Search over strain along [0001] under uniaxial stress for the mean nearest-neighbour distance of CoNi4Si10 (R-3m)

Calculations with PBE in Quantum ESPRESSO 7.5 were used to find the strain along [0001] under uniaxial stress at which the mean nearest-neighbour distance of CoNi4Si10 (R-3m) came to 2.3150 Å, to within 0.0009 Å. Runs were available for -1.5, -0.75, 0, +0.75 and +1.5 %, and only for these.

The first run, at 0 %, gave 2.3272 Å. The value so far was too high. Because stretching a crystal usually moves its atoms apart, the next run used -0.75 %, which gave 2.3232 Å. From the last two runs, a linear estimate placed the target near -2.29 %. Since -1.5 % was the closest available setting, it was used, giving 2.3156 Å. The search ended here, since the result was within the tolerance.

The following table records every run in the order it was made.

| strain (%) | mean nearest-neighbour distance (Å) |
|---|---|
| 0 | 2.3272 |
| -0.75 | 2.3232 |
| -1.5 | 2.3156 |